Calculations with PBEsol in the unnamed code are used to find the thickness of a film with (10-11) faces at which the mean nearest-neighbour distance of CaMg2Sb2 (P-3m1) equals 2.8515 Å to within 0.0030 Å. Within this work, runs are possible at 7.1, 10.6, 14.2 and 17.7 Å and at no other settings.

At 7.1 Å, the first run yields 2.8131 Å. Because the opening run already used the outermost setting and came out too low, the search could move in one direction only. The next run used 14.2 Å, with the result 2.8655 Å.

Since the results at 7.1 Å and 14.2 Å bracket the target, 10.6 Å is tried next and gives 2.8501 Å. The tolerance is satisfied at this point, which concludes the search.

All of the runs described so far are summarised below, in the sequence in which they were performed.

| thickness (Å) | mean nearest-neighbour distance (Å) |
|---|---|
| 7.1 | 2.8131 |
| 14.2 | 2.8655 |
| 10.6 | 2.8501 |